**Finding the biaxial strain in the (010) plane that gives BN (Fmm2) the wanted maximum zone-centre phonon frequency without LO shift**

I wanted to find the biaxial strain in the (010) plane at which BN (Fmm2) had a maximum zone-centre phonon frequency without LO shift of 1256 cm⁻¹, to within 10 cm⁻¹, and ran LDA calculations in SIESTA 5.4.2 to find it. Only the settings 0, +1.5, +3 and +4.5 % were available for runs, so I could not check anything in between.

At 0 %, the first result was 1419 cm⁻¹. The result from the first run, made at an end setting, was too high. Because no setting existed past that end, the search could only continue in one direction, and +1.5 % gave 1334 cm⁻¹. Drawing a straight line through the last two results put the target at roughly +2.9 %, so I ran the closest available setting, +3 %. It gave 1253 cm⁻¹. That matched the target of 1256 cm⁻¹ within the tolerance, so I stopped.

Here are all the runs described above, in the order I ran them:

<table>
<tr><th>strain (%)</th><th>max. phonon at Γ, no LO shift (cm⁻¹)</th></tr>
<tr><td>0</td><td>1419</td></tr>
<tr><td>1.5</td><td>1334</td></tr>
<tr><td>3</td><td>1253</td></tr>
</table>